HgO (Pnma): band gap against strain along [100] under uniaxial stress

Target: a band gap of 1.34 eV for HgO (Pnma), within 0.01 eV. The strain along [100] under uniaxial stress is varied in r2SCAN+D3(BJ) runs with GPAW. Calculations can be done at -1.5, -0.75, 0, +0.75 and +1.5 % and at no other settings.

At 0 %, the first run gives 1.41 eV.

This is above the target. With a single run the direction is unclear, so +0.75 % is tried next: 1.38 eV.

A straight line through the two latest runs hits the target at about +1.75 %. At +1.5 %, the nearest available setting, the result is 1.34 eV.

The target, 1.34 eV, is reached within tolerance, so the search ends here after three runs.

Below are all runs from this page, in the order they were made.

<table>
<tr><th>strain (%)</th><th>band gap (eV)</th></tr>
<tr><td>0</td><td>1.41</td></tr>
<tr><td>0.75</td><td>1.38</td></tr>
<tr><td>1.5</td><td>1.34</td></tr>
</table>